### Searching crystals that contain arsenic for a target band gap

Which of 11 crystals that contain arsenic has a band gap of 1.71 eV, within 0.07 eV? We calculate the band gap one candidate at a time with r2SCAN in GPAW. We took structures that had already been relaxed with PBE. We already have the mean atomic mass for all candidates, as listed below.

| candidate | mean atomic mass (u) |
|---|---|
| Cd2BiAsSe6 (P31m) | 98.3 |
| AlGa3AsP3 (Cm) | 50.5 |
| Ge2As2O (Cmc2_1) | 62.2 |
| AlIn2SbAs2 (P3m1) | 88.0 |
| In2AsP (R3m) | 83.9 |
| Al2In2Sb3As (Pmm2) | 90.5 |
| GeAs (I4mm) | 73.8 |
| Ga3In3As4P2 (C222) | 76.3 |
| Na2AuAs (Cmcm) | 79.5 |
| Al7InAs3P5 (Cm) | 42.7 |
| GaAlAs2 (F-43m) | 61.6 |

Earlier results for crystals that contain arsenic show that those with a higher mean atomic mass mostly have a smaller band gap, which helps choose where to look next.

The first candidate is Al2In2Sb3As, and its band gap comes out as 0.53 eV. That is too low, so a crystal with a lower mean atomic mass is next: Ge2As2O, whose mean atomic mass is 62.2 u. It gives 0.95 eV. Below the target. Al7InAs3P5 has a lower mean atomic mass, 42.7 u, and gives 1.81 eV. The linear estimate from the last two results is a mean atomic mass of about 45.0 u. We take AlGa3AsP3, at 50.5 u the nearest one left, and get 1.76 eV. This crystal meets the requirement, which finishes the search after four runs.